### Data on Si5GeN8 (R-3m): minimum direct gap versus biaxial strain in the (0001) plane

At which biaxial strain in the (0001) plane does the minimum direct gap of Si5GeN8 (R-3m) come to 3.00 eV, within 0.02 eV? The question was answered with SCAN calculations carried out in VASP 6.6.1. The crystal structures used here had been relaxed beforehand with PBEsol. Runs are available at -3, -2, -1 and 0 % and at no other settings, which means the setting in question can only be one of these.

A first calculation at 0 % yields 2.96 eV. The first run sat at one end of the available settings, and its value came out too low. That left settings on one side only, so the search moved to -1 %, which gave 3.08 eV. Here the search stops short of success: the target 3.00 eV lies between the results for -1 % and 0 %, with no setting in between, and neither result is within the tolerance. The closer one is 0 %, at 2.96 eV, and linear interpolation suggests about -0.3 %.